# Finding a target longitudinal speed of sound among crystals that contain fluorine

To find which of 11 crystals that contain fluorine reaches a longitudinal speed of sound of 5.847 km/s within 0.060 km/s, the longitudinal speed of sound is calculated for one candidate after another with SevenNet-l3i5 in SevenNet. Each candidate's mean atomic mass is available in advance, as listed here.

| candidate | structure | mean atomic mass (u) |
|---|---|---|
| La2HSeSF | P-6m2 | 68.1 |
| La2HSe2F | P-6m2 | 76.0 |
| BaAlGaO3F2 | P-62c | 40.0 |
| CaHfO2F2 | R3m | 48.1 |
| CsRbClF | P4mm | 68.2 |
| KYF4 | R-3m | 34.0 |
| NbTeF2 | P4/mmm | 64.6 |
| Ca3ZnF8 | Cmmm | 28.1 |
| Sr2Cu2SeSF2 | P4mm | 56.4 |
| LaLuF6 | P2/m | 53.5 |
| TiF2 | fluorite | 28.6 |

For crystals that contain fluorine, previous results link a higher mean atomic mass to a lower longitudinal speed of sound in most cases, which informs the next choice.

Run 1 is CsRbClF. Its longitudinal speed of sound is 2.337 km/s. Since the value is below the target, a candidate with a lower mean atomic mass follows: Ca3ZnF8, at 28.1 u. Result: 5.889 km/s. It matches the target of 5.847 km/s. Search complete after two runs.